Using PBEsol in VASP, we search for the biaxial strain in the (0001) plane at which the mean nearest-neighbour distance of TaNbN2 (P-6) comes to 2.063 Å, allowing a deviation of 0.001 Å. The calculations cover only the settings -1.5, -1, -0.5 and 0 %.

At 0 %, the starting point, the calculation yields 2.075 Å.

So far the value is too high. Given that stretching a crystal usually moves its atoms apart, the search turns to -1 %, where the calculation yields 2.063 Å.

The result is close enough to the target of 2.063 Å, so no further run is needed.